A target Young's modulus among crystals that contain aluminium

Calculations with PET-OMAD-S in UPET are run on one candidate at a time to find which of 8 crystals that contain aluminium has a Young's modulus of 191 GPa, within 6 GPa. The table below shows the formation energy of every candidate, as known from earlier calculations.

| candidate | structure | formation energy (eV/atom) |
|---|---|---|
| Li2AlGa2As | P3m1 | −0.272 |
| AlIn3Sb3As | Pmm2 | −0.105 |
| AlGa4InN6 | P3m1 | −0.611 |
| AlIn2Sb2As | I-4m2 | −0.121 |
| Al2Ga2PN3 | Pmm2 | −0.748 |
| Al2GaP3 | P3m1 | −0.512 |
| AlAu3 | Cu3Au type | −0.211 |
| SrAl4 | I4/mmm | −0.209 |

Since earlier results for crystals that contain aluminium show that those with a higher formation energy mostly have a lower Young's modulus, the formation energy served as a guide in choosing the next candidate. The first candidate is SrAl4, which gives 37 GPa. Being below the target, this calls for a lower formation energy. The next candidate is therefore Al2Ga2PN3, whose formation energy of −0.748 eV/atom leads to 191 GPa. This crystal is therefore the one the search was looking for, found after two runs.